Using VASP with r2SCAN, we search for the pressure at which the lattice parameter a of CdHg4Te3Se2 (C2/m) equals 13.5800 Å within 0.0200 Å. Calculations are possible at 0, 1.5, 3 and 6 GPa, but not at any setting in between.

At 0 GPa, the first calculation gives 13.9782 Å. At this stage the value is too high. We know that pressure usually shortens the lattice parameters, so we move to 1.5 GPa and obtain 13.8580 Å. A straight line through the last two runs reaches the target at about 5.0 GPa. The nearest available setting is 6 GPa, which gives 13.5711 Å. That is within the tolerance, so the search finishes after three runs.